## Finding the biaxial strain in the (001) plane that gives GaAlP2 (P-4m2) the wanted minimum direct gap

At which biaxial strain in the (001) plane does the minimum direct gap of GaAlP2 (P-4m2) reach 1.808 eV, within 0.005 eV? We answer this with calculations using revPBE in PySCF. A different method, PBE, was used earlier to relax the crystal structures. Only the settings -1, -0.5, 0, +0.5 and +1 % can be used for the runs, so we have to pick from this list.

We start at 0 % and get 1.831 eV. This value is above the target. With only one run, we cannot yet tell which direction helps, so we try +1 % next and get 1.772 eV. A straight line through the last two runs reaches the target at about +0.39 %. The nearest setting available is +0.5 %, and it gives 1.811 eV. We have hit the target of 1.808 eV closely enough, so no more runs are needed. In total the search took three runs.